At which biaxial strain in the (110) plane does the density of TaIrGe (half-Heusler) come to 13.954 g/cm³, within 0.030 g/cm³? This is determined with PBEsol in VASP 6.6.1. No settings other than -2, -1, 0, +1 and +2 % were considered in the runs.

The search is started at +1 %, which gives 13.822 g/cm³. It is known that stretching a crystal usually lowers its density. As the current value is too low, -1 % is run next and gives 14.122 g/cm³. Linear estimation from the last two results gives about +0.1 %. At 0 %, the nearest setting available, 13.968 g/cm³ is obtained. This result lies within the tolerance, so no further runs are made.